We have 12 crystals of three elements and want one with a volume per atom of 10.52 Å³, give or take 0.80 Å³. Each candidate gets its own LDA calculation in VASP. The following table gives the known mean atomic mass of each candidate.

```
candidate                   mean atomic mass (u)
SrCuSi (P6_3/mmc)                          59.75
Ca3AsP (Pm-3m)                             45.23
BaMg2Sb2 (P-3m1)                           85.89
LiNbO3 (R3c)                               29.57
K2TaCl6 (Fm-3m)                            52.43
GaInAs2 (P-4m2)                            83.60
SrAl2Cl2 (P-3m1)                           42.50
KPbO3 (cubic perovskite)                   58.86
CsPbCl3 (cubic perovskite)                 89.29
SrAlSi (P-6m2)                             47.56
TlCu2S2 (I4/mmm)                           79.12
TiCO3 (R-3c)                               21.57
```

Among crystals of three elements, a higher mean atomic mass mostly goes with a larger volume per atom, according to earlier results. The search uses this to pick its next candidate.

The first candidate is SrAlSi, and its volume per atom comes out at 23.42 Å³. That is too high, so we pick a crystal with a lower mean atomic mass: TiCO3, with 21.57 u. It gives 8.79 Å³. A linear estimate from the last two results points to a mean atomic mass near 24.64 u. The closest candidate left is LiNbO3, at 29.57 u, which yields 10.13 Å³. LiNbO3 gives 10.13 Å³, close enough to 10.52 Å³, so we stop here.